Which biaxial strain in the (001) plane gives the target volume per atom for GaP (zinc blende)

I searched for the biaxial strain in the (001) plane that gave GaP (zinc blende) a volume per atom of 21.36 Å³ within 0.04 Å³, calculating each setting with MACE-MPA-0 in MACE 0.3.16. Runs were possible at -1.2, 0, +1.2 and +2.4 % and at no other settings.

My first run was at 0 %. It gave 20.88 Å³. With the result too low, I used the fact that stretching a crystal usually gives it more volume to pick the side of the next step. +1.2 % gave 21.12 Å³. A linear estimate from the previous two points gave about +2.4 %. I ran the nearest available setting, +2.4 %, which gave 21.35 Å³. With that run inside the tolerance, the search was complete after three runs.